Here 13 films that contain barium are searched for a surface energy of 1.330 J/m², within 0.040 J/m², with one candidate at a time calculated by PET-MAD-S 1.6+D3(BJ) in UPET 0.3.1. The table below summarises the mean nearest-neighbour distance of the candidates, known from earlier calculations.

| candidate | crystal structure | film | mean nearest-neighbour distance (Å) |
|---|---|---|---|
| Ba2S3(110) | I4_1md | 4.3 Å | 2.619 |
| BaZnPF(100) | P4/nmm | 4.2 Å | 2.427 |
| BaTiS4(001) | C2/c | 11.1 Å | 2.313 |
| BaGa2As2(010) | P2_1/c | 15.2 Å | 2.594 |
| Ba2MgSO6(110) | Fm-3m | 8.2 Å | 1.931 |
| BaSrSi4(110) | C222_1 | 13.3 Å | 2.653 |
| BaMgC2O6(11-20) | R-3m | 10.2 Å | 1.493 |
| BaSrCl2F2(110) | Imma | 6.5 Å | 2.607 |
| BaO2(110) | I4/mmm | 16.0 Å | 1.874 |
| BaCaF4(11-20) | R-3m | 8.3 Å | 2.347 |
| Ba2CaMoO6(110) | Fm-3m | 9.0 Å | 2.112 |
| BaSrBi(100) | Imm2 | 10.3 Å | 3.460 |
| BaAl2Te4(100) | I422 | 16.9 Å | 2.758 |

For films that contain barium, earlier results indicate that the surface energy is mostly lower where the mean nearest-neighbour distance is larger. The search uses this as a guide. The first candidate is Ba2MgSO6(110), and its surface energy comes out as 1.478 J/m². That is too high, so a crystal with a larger mean nearest-neighbour distance comes next: Ba2CaMoO6(110), whose mean nearest-neighbour distance is 2.112 Å. It gives 1.319 J/m². Since this is within the tolerance of the target value, this crystal is the one that was looked for, found after two runs.